Calculations with PBEsol in SIESTA are used to find the share of In replaced by Y at which the band gap of AlInO3 (R32) is 3.58 eV, within 0.08 eV. Within the present scheme, calculations are possible exclusively at 0, 25, 50, 75 and 100 %.

The first run, at 50 %, gives 3.34 eV. The first result lies below the target, but the direction in which to proceed cannot be inferred from one run. At 75 %, the value is 3.53 eV. This value meets the target of 3.58 eV within the tolerance, and no further run is needed.